Finding the biaxial strain in the (001) plane that sets the volume per atom of LaSO (Cmce)

Worked exercise: using r2SCAN in VASP, determine the biaxial strain in the (001) plane for which the volume per atom of LaSO (Cmce) equals 18.953 Å³ to within 0.030 Å³. Runs are available at -2.25, -1.5, -0.75 and 0 % only, so the answer must be sought among these settings.

Starting at 0 %, the result is 19.494 Å³. It is known that stretching a crystal usually gives it more volume. With the present result too high, that points us towards -1.5 %, and the calculation there gives 19.127 Å³.

The straight line through the last pair of points crosses the target at about -2.21 %, so the next run is at -2.25 %, the nearest setting. It yields 18.944 Å³. This lies within the tolerance, so we are finished after three runs.